## Data for AlInP2 (P3m1): in-plane stress against biaxial strain in the (11-20) plane

Calculations with PBEsol in VASP were used to determine the biaxial strain in the (11-20) plane at which the in-plane stress of AlInP2 (P3m1) reaches -2.84 GPa, within 0.30 GPa. No settings other than -2, -1, +1 and +2 % were considered in the calculations.

At +1 %, the first run yields 1.46 GPa.

The next run used -2 %, which gave -2.89 GPa. This setting was chosen on the side indicated by physics, since more stretching needs more tensile stress and the preceding value was too high.

The deviation from the target is within the tolerance. The search was therefore closed.

From an interpolation between the runs, exactly -2.84 GPa is expected at about -1.97 %.